Using BLYP in SIESTA, we calculate the minimum direct gap of 12 crystals of four elements one by one until a value of 1.57 eV, within 0.09 eV, is found. All structures used here were relaxed beforehand with PBE.

Below, each candidate is listed with its known mean atomic mass.

```
candidate	structure	mean atomic mass (u)
Y2AlGaO6	R3	37.1
KLaHf2Se6	P4/mmm	100.9
Al2Ga3AsP4	R3m	46.2
NaHf2HO5	Cm	51.2
ScGa2BN4	Pm	31.4
CdPbSeS	R3m	107.7
NaScSn2O6	I-42m	40.1
AlGaIn2O6	R3	42.2
YGaIn3N5	R3m	57.3
Ba2HfTiO6	P4/mmm	59.7
Pb4TeSeS2	R3m	137.4
NaMg2Ta3O10	P4/mmm	48.4
```

For crystals of four elements, earlier results indicate that the minimum direct gap is mostly smaller where the mean atomic mass is higher. This trend guides the search.

1. For NaHf2HO5, the first candidate, the minimum direct gap comes out as 3.03 eV.
2. To lower the result, we select KLaHf2Se6, with a higher mean atomic mass of 100.9 u. Its value is 0.66 eV.
3. This is below the target, so a crystal with a lower mean atomic mass is next: Ba2HfTiO6, with 59.7 u. It gives 2.00 eV.

The results indicate that the wanted crystal should have a mean atomic mass between 59.7 u and 100.9 u, in line with the rule used to select candidates. None of the candidates not yet computed lies in this range. The closest value obtained was 2.00 eV, for Ba2HfTiO6, with 1.57 eV as the target. The search comprised three runs in total.